**Strain normal to the plane of ZnSnAsP (I2_12_12_1) as a function of biaxial strain in the (001) plane, and where it meets the target**

We want to know at which biaxial strain in the (001) plane the strain normal to the plane of ZnSnAsP (I2_12_12_1) comes to 0.943 %, give or take 0.200 %. The calculations were done with PBE in VASP 6.6.1. Keep in mind that we can run it at -2, -1, +1 and +2 %, and at no other setting.

The first run, at −2 %, gave 1.867 %.
Up to now the value is too high. It is known that a crystal that is stretched in a plane usually gets thinner across it. Following that, the search moves on to −1 %, where the result is 0.937 %.
That meets the target within the tolerance, so there was no need to go further. In all, the search used two runs.
An interpolation between the runs suggests that exactly 0.943 % would be reached near −1.01 %.